Matching a wanted density of states near the Fermi level within films that contain titanium

The task: find, among 9 films that contain titanium, a crystal whose density of states near the Fermi level is 0.58 states/eV per atom within 0.02 states/eV per atom. We run PBEsol in Quantum ESPRESSO 7.5, one candidate at a time.

Earlier calculations give the mean nearest-neighbour distance of each candidate. The table below lists them.

| candidate | crystal structure | film | mean nearest-neighbour distance (Å) |
|---|---|---|---|
| Ti2InC(11-20) | P6_3/mmc | 4.7 Å | 2.25 |
| ZrTi2N3(10-10) | P-3m1 | 5.3 Å | 1.94 |
| TiTaC2(110) | P4/mmm | 10.9 Å | 2.12 |
| Hf2TiNi3(010) | – | 15 Å, Ti at the surface | 2.55 |
| TiMoSi2(010) | P2_1/m | 4.0 Å | 2.51 |
| Ti4AlCdC2(11-20) | P-6m2 | 4.6 Å | 2.22 |
| TiZn3(111) | Cu3Au type | 6.7 Å | 2.68 |
| TiIrO4(100) | Cmmm | 12.8 Å | 1.92 |
| TiSi(100) | Pnma | 16.1 Å | 2.45 |

The choice follows a trend seen for films that contain titanium. Earlier results show that a larger mean nearest-neighbour distance mostly comes with a higher density of states near the Fermi level.

We start with TiTaC2(110): 0.32 states/eV per atom. Below the target, so a larger mean nearest-neighbour distance is next: TiSi(100) with 2.45 Å. Result: 0.50 states/eV per atom. A straight line through the last two results puts the target at a mean nearest-neighbour distance of about 2.60 Å. The nearest remaining candidate is Hf2TiNi3(010), at 2.55 Å, and it gives 0.93 states/eV per atom. From the last two results, a straight line gives a mean nearest-neighbour distance of about 2.47 Å. Closest among the rest is TiMoSi2(010) at 2.51 Å, which gives 0.73 states/eV per atom. After four runs, the picture is this: the rule points to a mean nearest-neighbour distance somewhere from 2.45 Å to 2.51 Å, and we have no untried candidate inside that range. The nearest result came from TiSi(100), with 0.50 states/eV per atom.